This section looks for the biaxial strain in the (010) plane that gives LaGdRu4Si4 (Cmmm) a density of 7.748 g/cm³, within 0.007 g/cm³. All runs use MACE-MPA-0 in MACE. Calculations are available only at -0.5, 0, +0.5 and +1 %.

Run 1 is at 0 % and gives 7.699 g/cm³.

A result that is too low calls for a change of setting. The change is chosen because stretching a crystal usually lowers its density. -0.5 % is taken next. It yields 7.745 g/cm³.

With 7.745 g/cm³, the run at -0.5 % is within the tolerance. The search ends here.